I searched for the pressure at which the minimum direct gap of SrSnO3 (Imma) is 1.93 eV, give or take 0.03 eV, using PBEsol in VASP 6.6.1. Runs are possible at 0, 2.5, 5, 7.5 and 10 GPa and at no setting in between.

Starting at 7.5 GPa, the calculation gave 2.36 eV. The value was above the target, so I added a run at 2.5 GPa to see the direction. That gave 2.07 eV. Drawing a straight line through the last two results puts the target near 0.1 GPa, so I went to the closest setting, 0 GPa, and got 1.92 eV. That was close enough, so the search ended after three runs.